Which of these 15 crystals that contain chlorine has a density of 4.82 g/cm³, within 0.20 g/cm³? Each candidate is calculated in turn, with PBEsol in GPAW 26.7.0.

The mean atomic mass is known for all of them. It is listed below.

| candidate | structure | mean atomic mass (u) |
|---|---|---|
| K2NaSbCl6 | Fm-3m | 44 |
| K2HgCl2F2 | I4/mmm | 55 |
| Cs2NaSbCl6 | Fm-3m | 62 |
| Na2OsBr3Cl3 | Fmm2 | 65 |
| Cs2AlInBr4Cl2 | I4/mmm | 80 |
| GeSnPCl | R3m | 64 |
| Cs4Sn4Br5Cl7 | Pm | 83 |
| Ag2ICl | P3m1 | 95 |
| Sr2SbCl | P4/mmm | 83 |
| K3Na2Cl5 | Immm | 34 |
| Li8ICl7 | Fm-3m | 27 |
| Rb2AgSbCl6 | Fm-3m | 61 |
| Ce2AsICl2 | P4mm | 92 |
| NaLiCl2 | P4/mmm | 25 |
| Cu2AuCl3 | P3m1 | 72 |

The choice rests on earlier results for crystals that contain chlorine. In these, the mean atomic mass and the density mostly rise together.

For NaLiCl2, the first candidate, the calculation gives 2.17 g/cm³.

Since the result is too low, the next candidate has a higher mean atomic mass. This is Cu2AuCl3, with 72 u. Its result: 5.95 g/cm³.

Since the result is too high, the next candidate has a lower mean atomic mass. This is K2NaSbCl6, with 44 u. Its result: 2.45 g/cm³.

The last result is too low. So a crystal with a higher mean atomic mass is next: GeSnPCl, with 64 u. It gives 4.75 g/cm³.

The result is within the tolerance. The search ends with this crystal.